Question: at which biaxial strain in the (10-10) plane does the density of CdTe (wurtzite) reach 5.58 g/cm³, within 0.01 g/cm³? Calculations with Stillinger-Weber in LAMMPS 22 Jul 2025 are used to answer it. Only the following settings can be checked: 0, +1, +2 and +3 %.

Run 1 was made at 0 % and gave 5.79 g/cm³.

The value so far is too high. Since stretching a crystal usually lowers its density, the next run moves to +1 %, which gives 5.71 g/cm³.

The next setting comes from a straight line through the last two runs, which hits the target at roughly +2.6 %. Nearest available is +3 %, with 5.57 g/cm³.

That is within tolerance of the target, so the search stops here.